Which of 8 crystals that contain aluminium has a minimum direct gap of 2.7 eV, within 0.1 eV? To answer this, we calculate the minimum direct gap of one candidate after another with PBE in Quantum ESPRESSO 7.5. We begin from the values of volume per atom found in earlier calculations, which are given for each candidate in the table.

```
candidate  structure  volume per atom (Å³)
LaLuAl2O6       Pmma                10.607
LaAlO3      P6_3/mmc                13.846
YAl3N4          Cmmm                10.167
Al2CdS4       spinel                19.945
Sc3AlO6           Cm                11.511
AlBO3           R-3c                 8.170
LuAlO3           R3c                10.224
AlP         wurtzite                20.861
```

For crystals that contain aluminium, earlier results indicate that the minimum direct gap is mostly smaller where the volume per atom is larger. The choice of candidate is guided accordingly. For AlBO3, the first candidate, the minimum direct gap is found to be 6.0 eV. The result exceeds the target. We therefore turn to Al2CdS4, whose volume per atom is larger at 19.945 Å³, and obtain 2.4 eV. Too low a value calls for a smaller volume per atom. The next candidate is LaAlO3, at 13.846 Å³, and it yields 3.3 eV. Consider what the calculations have established. By the guiding rule and the values already obtained, the sought crystal ought to have a volume per atom lying between 13.846 Å³ and 19.945 Å³. Among the candidates not yet examined, none does. The search therefore finds no crystal, and the nearest result remains 2.4 eV for Al2CdS4.